### Search over pressure for a target density of TaWMo2Si8 (Cmm2)

Wanted is the pressure at which the density of TaWMo2Si8 (Cmm2) comes to 8.02 g/cm³, give or take 0.01 g/cm³. The answer comes from calculations with PBEsol in VASP. The available settings are limited to 0, 1.5, 3 and 6 GPa.

The first run, at 0 GPa, gives 7.96 g/cm³. So far the value is too low. It is known that pressure raises the density. This points to 1.5 GPa as the next setting. The result is 8.01 g/cm³. This is within the tolerance of the target. The search ends with two runs in total.